## Search over thickness of a film with (10-10) faces for the work function of V2C (CdI2 type)

Target: work function of 3.42 eV for V2C (CdI2 type), within 0.01 eV. Setting to vary: thickness of a film with (10-10) faces. Calculations with PBEsol in GPAW. The available settings are 5, 7.5, 9.9 and 12.4 Å. Nothing in between can be run.

First run at 12.4 Å: 3.29 eV. The first run used the setting at one end of the range. Its value was too low. Only settings on one side are left, so 9.9 Å is next. It gives 3.30 eV.

Right direction, not far enough. Next: 7.5 Å. It gives 3.32 eV. Still short of target. Pushed on to 5 Å. Result is 3.42 eV. This is within the tolerance of the target. The search ends.